## In-plane stress of LaClO (P4/nmm) as a function of biaxial strain in the (001) plane

For LaClO (P4/nmm), the biaxial strain in the (001) plane is sought at which the in-plane stress equals 1.12 GPa, within 0.30 GPa. Calculations with CHGNet 0.3.0+D3(BJ), carried out in the chgnet package, provide the answer. It should be understood that results can be obtained solely at -3, -1.5, +1.5 and +3 %.

The first run, at +3 %, gives 2.16 GPa.

At this stage the result is too high. It is known that more stretching needs more tensile stress, and the search therefore moves to -1.5 %, where the value is -1.39 GPa.

A straight line through the last two runs reaches the target at about +1.7 %. The nearest available setting is +1.5 %, which gives 1.08 GPa.

The deviation from the target is within the tolerance, and the search ends here.